# Identifying which of the crystals of space group Imm2 that contain molybdenum meets a set Young's modulus

Among 11 crystals of space group Imm2 that contain molybdenum, a crystal with a Young's modulus of 142.5 GPa, within 7.0 GPa, was sought. Candidates were calculated one after another using PET-OMAD-S in UPET.

Values of formation energy for each candidate, taken from earlier calculations, were as follows.

| candidate | formation energy (eV/atom) |
|---|---|
| Ti2MoCN2 | -1.21 |
| TaWMo2Si4Ge4 | -0.34 |
| Ti2TaVMo2 | 0.11 |
| Ti2NbMoN2 | -1.10 |
| Ti2RuMoN2 | -0.87 |
| TiRuMo2CN | -0.37 |
| HfTaMoC3 | -0.56 |
| TiNbMo2 | -0.13 |
| TiRuMo2C2 | -0.20 |
| NbW2Mo | -0.04 |
| Ti2WMoCN | -0.72 |

For crystals of space group Imm2 that contain molybdenum, earlier results indicated that Young's modulus mostly fell as formation energy rose, with a higher formation energy giving a lower Young's modulus. Candidates were chosen accordingly.

TiRuMo2C2 was calculated first and gave 287.0 GPa. The value was too high. The search moved to a higher formation energy with Ti2TaVMo2 (0.11 eV/atom), which gave 139.9 GPa. This crystal met the tolerance, and the search ended with it. In total, two runs were made.